Calculations with PBE in the unnamed code are used to find a suitable biaxial strain in the (001) plane for Ti2CuAg (P4mm). The target is a volume per atom of 15.754 Å³. The tolerance is 0.010 Å³. Calculations are restricted to the settings -0.75, 0, +0.75 and +1.5 %.

Run one uses 0 %. It yields 15.831 Å³. The current value is too high. It is known that stretching a crystal usually gives it more volume. The search therefore moves to -0.75 %, which gives 15.758 Å³. This value lies within the tolerance. The search is complete after two runs.